The density of Ba2LaNbO6 (C2/m) should come to 6.312 g/cm³ (tolerance 0.005 g/cm³). The strain along [100] under uniaxial stress is varied, and each setting is calculated with LC-ωPBE in the unnamed plane-wave code. Calculations are limited to -2, -1, 0, +1 and +2 %.

Starting at 0 %, the calculation gives 6.261 g/cm³.

Current value too low. As stretching a crystal usually lowers its density, -1 % is the setting to try now. It gives 6.287 g/cm³.

A straight line through the last two runs reaches the target at about -2.0 %. The nearest available setting is -2 %, which gives 6.314 g/cm³.

Target reached, and the search ends after three runs.